Here it is shown how the biaxial strain in the (001) plane can be found at which the minimum direct gap of SiO2 (C2) equals 5.73 eV to within 0.01 eV. Each run is a calculation with PBEsol in GPAW 26.7.0. Calculations can be run only at the following settings: -1.5, 0, +1.5 and +3 %.

The first run is made at 0 %, and a value of 5.70 eV is obtained. So far the value is too low. One run is not enough to show which way to go, so the calculation is repeated at +1.5 %, giving 5.65 eV.

If a straight line is drawn through the last two results, the target is reached at about -0.9 %. The run is made at the nearest available setting, -1.5 %, and gives 5.73 eV. The target is therefore met within the tolerance, and the search ends here after three runs.

A complete list of the runs, in the order in which they were made, is given below.

```
strain (%)  minimum direct gap (eV)
0                              5.70
1.5                            5.65
-1.5                           5.73
```